Goal: a mean nearest-neighbour distance of 2.4877 Å for MoSe2 (P6_3/mmc), within 0.0007 Å, by adjusting the biaxial strain in the (0001) plane. All runs use PET-OMAD-S+D3(BJ) in UPET 0.3.1. In this workflow I am limited to the settings -2.25, -1.5, -0.75 and 0 %.

At 0 %, the first calculation yields 2.5012 Å. So far the result has been too high. Stretching a crystal usually moves its atoms apart, which is why I chose -0.75 % for the next run. The result was 2.4966 Å. A linear estimate from the last two runs puts the target near -2.20 %, so I run at -2.25 %, the closest setting available. It gives 2.4881 Å. The search is complete after three runs, as the result falls within the tolerance.